**Finding the right strain along [0001] under uniaxial stress for a chosen basal-plane lattice thermal conductivity at 300 K in GaInBP3 (P3m1)**

The question here is which strain along [0001] under uniaxial stress brings the basal-plane lattice thermal conductivity at 300 K of GaInBP3 (P3m1) to 8.13 W/(m K), within 0.10 W/(m K). We answer it with PBEsol calculations in VASP 6.6.1. Only -3, -2, -1 and 0 % are available as settings for the runs.

A first calculation at 0 % yields 8.78 W/(m K). The opening run sat at one end of the range of settings, and its value was too high. With only one direction left to explore, we move to −1 %, which produces 8.11 W/(m K). This meets the target of 8.13 W/(m K) within the tolerance, so no further runs are needed. In all, the search took two runs.